At which strain along [1-100] under uniaxial stress does the minimum optical phonon frequency of Bi (R-3m) equal 93.0 cm⁻¹, within 0.2 cm⁻¹? Calculations with HSE06 in the unnamed plane-wave code settle it. Only -1.5, 0, +1.5 and +3 % can be used. Other settings are not available for runs.

A first calculation at +1.5 % gives 87.7 cm⁻¹. The value is too low. With only one run, the right direction is unclear. The second run, at +3 %, gives 80.8 cm⁻¹. A straight line through the last two runs reaches the target at about +0.3 %. The nearest available setting is 0 %. It gives 92.4 cm⁻¹. Right direction, too small a step. The search continues at -1.5 %. It gives 92.9 cm⁻¹. This lies within the tolerance. The search took four runs.

The runs above are summarized in the table below. They are listed in the sequence in which they were run.

```
strain (%)	min. optical phonon at Γ (cm⁻¹)
1.5	87.7
3	80.8
0	92.4
-1.5	92.9
```